Screening crystals of three elements by density

Among 14 crystals of three elements, we look for one with a density of 2.19 g/cm³, to within 0.20 g/cm³. Candidates are calculated one after another with PBE in VASP.

Known values of the mean atomic mass for the candidates are listed here.

```
candidate  structure  mean atomic mass (u)
GeSb2Te4      P4/mmm                 118.1
Au2TeS3       I4/mmm                 103.0
Na3Ti2O       P4/mmm                  30.1
Si3Sb2Te        P3m1                  75.9
LiBBr4        P4/mmm                  56.2
C3BrN           R-3c                  26.0
LuAl3N4         P3m1                  39.0
Cd3Te2Se          P1                 111.9
AlHCl4         P-6m2                  28.3
PdSbTe        P4/nmm                 118.6
Zn2InO         P-4m2                  65.4
TiTa3N4        Pm-3m                  80.8
NaLaTe2     I4_1/amd                 104.3
ZrNbSe3        P-6m2                  84.2
```

For crystals of three elements, earlier results link mean atomic mass and density: where the mean atomic mass is higher, the density is mostly higher. This trend guides the choice. The first candidate is Au2TeS3, with a density of 7.28 g/cm³. The value exceeds the target. A crystal with a lower mean atomic mass is next, LuAl3N4 with 39.0 u, and it gives 5.55 g/cm³. Too high, so we move to a lower mean atomic mass. For AlHCl4, with 28.3 u, the result is 1.98 g/cm³. From a straight line through the two latest results, the target lies at a mean atomic mass of roughly 28.9 u. We take Na3Ti2O, with 30.1 u, and obtain 2.15 g/cm³. This crystal is the one sought, and the search ends.